Screening crystals that contain zinc for a prescribed formation energy

A crystal with a formation energy of -0.847 eV/atom within 0.040 eV/atom is sought among 11 crystals that contain zinc. The calculations, performed one candidate at a time, employ vdW-DF3-opt2 in Quantum ESPRESSO 7.5.

The following table gives the volume per atom of the candidates, taken from previous calculations.

```json
[
  {"candidate": "Zn2AlAgSe4", "structure": "I-42m", "volume per atom (Å³)": 23.5},
  {"candidate": "Zn2BeS3", "structure": "Imm2", "volume per atom (Å³)": 17.6},
  {"candidate": "ZnSiSbAs", "structure": "I2_12_12_1", "volume per atom (Å³)": 24.6},
  {"candidate": "ZnSiSbP", "structure": "I2_12_12_1", "volume per atom (Å³)": 23.0},
  {"candidate": "Zn2CdS3", "structure": "Imm2", "volume per atom (Å³)": 21.3},
  {"candidate": "Zn2HgS3", "structure": "Imm2", "volume per atom (Å³)": 21.4},
  {"candidate": "Zn2AlCu5", "structure": "I4/mmm", "volume per atom (Å³)": 12.3},
  {"candidate": "Zn4SeS3", "structure": "P-43m", "volume per atom (Å³)": 20.3},
  {"candidate": "Zn2GaAgS4", "structure": "I-42m", "volume per atom (Å³)": 20.5},
  {"candidate": "ZnSiBiSb", "structure": "I2_12_12_1", "volume per atom (Å³)": 29.1},
  {"candidate": "MgZnGaAgS4", "structure": "I-4", "volume per atom (Å³)": 21.3}
]
```

Within crystals that contain zinc, a larger volume per atom has mostly been found together with a higher formation energy in previous results, and this observation informs which candidate is examined next. We begin with Zn2AlAgSe4, for which the formation energy comes out as -0.665 eV/atom. With the result too high, Zn2HgS3 is selected for its smaller volume per atom (21.4 Å³). Its calculated value is -0.675 eV/atom. The value lies above the target. The next candidate, Zn4SeS3, has a smaller volume per atom of 20.3 Å³ and gives -0.834 eV/atom. This crystal is therefore the one sought, and the search ends after three runs.